At what pressure does SnO2 (rutile) attain a lattice parameter c of 3.181 Å, to within 0.002 Å? Calculations with MACE-MPA-0+D3(BJ) in MACE are used to answer this. Within this study, a crystal can be evaluated at 0, 4, 8 and 12 GPa only.

The first run, at 4 GPa, gives 3.205 Å.

The result up to this point is too high. Given that pressure usually shortens the lattice parameters, the setting 12 GPa is examined next. It gives 3.181 Å.

This agrees with the target of 3.181 Å within the tolerance, and the search ends after two runs.